A screen of crystals that contain caesium by minimum direct gap

To find which of 13 crystals that contain caesium reached a minimum direct gap of 2.3 eV, within 0.2 eV, candidates were calculated singly with PBE in PySCF 2.15.1. The structures used here had first been relaxed with PBEsol. Before the search, the mean atomic mass was on hand for all candidates:

```
candidate           mean atomic mass (u)
Cs2GePbBr6 (Fm-3m)                102.51
CsPbBr3 (I4/mcm)                  115.96
CsF (rock salt)                    75.95
CsPbI3 (Pnma)                     144.16
CsCl (P6_3/mmc)                    84.18
Cs2PbO3 (Cmcm)                     86.84
Cs2HfCl6 (Fm-3m)                   73.00
Cs2HgS2 (Pbam)                    106.11
CsPbIBrCl (Pmmm)                  116.47
Cs2TeCl6 (Fm-3m)                   67.35
CsAlO2 (Fd-3m)                     47.97
CsCdBr3 (P6_3/mmc)                 97.01
CsRbSnF6 (P3m1)                    50.12
```

This rule held for crystals that contain caesium in earlier results: those with a higher mean atomic mass mostly had a smaller minimum direct gap. It shaped the order of the search.

The search began with CsCl, which gave 4.5 eV.

Too high, and the search moved to a higher mean atomic mass, choosing CsPbIBrCl (116.47 u), which gave 1.3 eV.

The last two points, on a straight line, placed the target at a mean atomic mass of about 106.38 u. Among those left, Cs2HgS2 with 106.11 u came closest. Its result was 2.3 eV.

This crystal met the target, and the search ended there.